Which of 13 crystals of three elements gives an effective electron mass of 0.34 mₑ? We accept results within 0.03 mₑ. Calculations use PBEsol in GPAW 26.7.0, one candidate at a time.

For each candidate, the band gap is known from earlier calculations. The table lists these values.

```
candidate	band gap (eV)
Al2In3As5 (Imm2)	0.3
Li7NbAs4 (C2/c)	1.4
Si3CO8 (Cmmm)	2.1
CsGeI3 (R3m)	0.4
Li6SbAs (P4/mmm)	0.8
MnCr2O4 (I4_1md)	1.1
HfSi3O8 (Immm)	3.5
Ca3BiCl3 (Pm-3m)	1.7
Mg2TeS (Cm)	1.9
NaInSe2 (I-42d)	1.4
Sr4Cl5F3 (P-43m)	5.1
Al3Ga4As7 (P1)	1.0
Cs3Rb5O4 (R3m)	0.6
```

The choice is guided by earlier results for crystals of three elements. They show that a larger band gap mostly comes with a larger effective electron mass.

The first candidate is CsGeI3. Its effective electron mass comes out as 0.12 mₑ. Below target. The next choice is Li7NbAs4, with a larger band gap of 1.4 eV. Its result is 0.82 mₑ. From a linear estimate, the target sits at a band gap of about 0.7 eV. Cs3Rb5O4 (0.6 eV) is the closest candidate left. We get 0.35 mₑ. The result is close enough to the target. So this crystal is the one we wanted.